The work function of films that contain mercury: locating a target value

The task is to find, among 11 films that contain mercury, a crystal whose work function is 2.704 eV. A deviation of 0.080 eV is allowed. The calculations use PBE in the unnamed code, one crystal after another.

Each candidate's mean nearest-neighbour distance is known from earlier calculations and is shown in the table.

```
candidate          crystal structure                    film  mean nearest-neighbour distance (Å)
GaHg2PtPb2(11-20)               R-3m                   9.5 Å                               2.8609
Au9HgSn2(100)                     C2                   4.4 Å                               2.7344
SrAg2Hg(001)                    Cmcm                  11.3 Å                               2.9536
Ti2AlHg(110)                       –  8 Å, Hg at the surface                               2.8247
FeHgPt2(110)                  P4/mmm                   8.1 Å                               2.6648
ZnHgPd2(101)                       –  9 Å, Hg at the surface                               2.6422
Sr3Hg2(100)                   P4/mbm                   4.6 Å                               3.3042
Ba4CdHgSn2(10-10)               R-3m                   6.9 Å                               3.4512
MgHgS2(110)                   P4/mmm                   8.1 Å                               2.6443
NaHg2(11-20)                  P6/mmm                  10.3 Å                               3.1399
TiCo2Hg(110)                 Heusler                   6.4 Å                               2.4689
```

Earlier results for films that contain mercury show that those with a larger mean nearest-neighbour distance mostly have a smaller work function. We use this to choose the next candidate.

1. First we calculate Ti2AlHg(110). This gives 4.149 eV.
2. Too high. We move to a larger mean nearest-neighbour distance and choose Sr3Hg2(100) (3.3042 Å). This gives 2.721 eV.

This matches the target of 2.704 eV, so this crystal is the answer.